### Tuning the density of AuPd (R-3m) by biaxial strain in the (0001) plane

At which biaxial strain in the (0001) plane does the density of AuPd (R-3m) come to 15.022 g/cm³, within 0.020 g/cm³? We answer this with PBE calculations in CP2K 2026.2. Runs are available at 0, +0.8, +1.6 and +2.4 % and at no other setting.

Our first run uses 0 % and returns 15.145 g/cm³. It is known that stretching a crystal usually lowers its density. As the present result is too high, the search continues with +1.6 % and finds 14.897 g/cm³. From the last two runs, a linear estimate puts the target at about +0.79 %. The run at +0.8 %, the nearest available setting, returns 15.021 g/cm³. The value is close enough to the target, so the search concludes after three runs.